The question: which of 9 crystals that contain germanium has a mean nearest-neighbour distance of 2.39 Å, within 0.03 Å? The mean nearest-neighbour distance is calculated with PBEsol in the unnamed plane-wave code, for one candidate at a time. The mean atomic mass of each candidate is known in advance. Here it is.

```
candidate,mean atomic mass (u)
GeSnP2 (I-42d),63
SiGe5N8 (Cc),36
TiWSi2Ge2 (P4mm),72
MgCu2GeTe4 (I-42m),92
Si3GeO8 (P3m1),24
Hf3Ge3N4O6 (Amm2),57
PtSiGe (half-Heusler),99
Si4Ge7Sn (Cm),62
Si3Ge5 (P3m1),56
```

In crystals that contain germanium, mean atomic mass and mean nearest-neighbour distance mostly move together. Those with a higher mean atomic mass tend to have a larger mean nearest-neighbour distance. We choose with this in mind.

Start with Si3GeO8. The calculated mean nearest-neighbour distance is 1.62 Å.

Too low. The next candidate should have a higher mean atomic mass. We take TiWSi2Ge2 (72 u), which gives 2.66 Å.

The last two results, joined by a straight line, point to a mean atomic mass of roughly 60 u. Next: Si4Ge7Sn (62 u), result 2.41 Å.

That is the crystal we wanted. It took three runs.